### Finding a crystal with a given band gap among crystals of three elements

The question was which of 9 crystals of three elements came to a band gap of 2.1 eV, within 0.1 eV. Candidates were calculated one after the other with RPBE in GPAW. Structures used here came from an earlier relaxation with PBE. Listed below is the mean atomic mass of each candidate, known in advance.

```
candidate          mean atomic mass (u)
LaAu2Si2 (I4/mmm)                117.80
ScGaN2 (R3m)                      35.67
Mn3SnC (Pm-3m)                    59.11
Al3InO6 (R3)                      29.18
GaInP2 (P3m1)                     61.62
Mg2SiO4 (P-3m1)                   20.10
ZnSnTe2 (R-3m)                   109.82
ZrHfMo4 (F-43m)                  108.92
Cd4Te3S (P-4m2)                  108.06
```

Guide for the choice: in earlier results for crystals of three elements, those with a higher mean atomic mass mostly had a smaller band gap. The search began with LaAu2Si2. Result: 0.0 eV. Too low, so a crystal with a lower mean atomic mass was taken next: Mn3SnC (mean atomic mass 59.11 u). It gave 0.0 eV. Below target, so the search went to Mg2SiO4, whose mean atomic mass of 20.10 u is lower. Result: 3.1 eV. Fitting a straight line to the last two results pointed to a mean atomic mass of about 32.68 u. Next was ScGaN2, with 35.67 u, the nearest available. Result: 2.1 eV. The value fell within the tolerance, so the search ended with this crystal.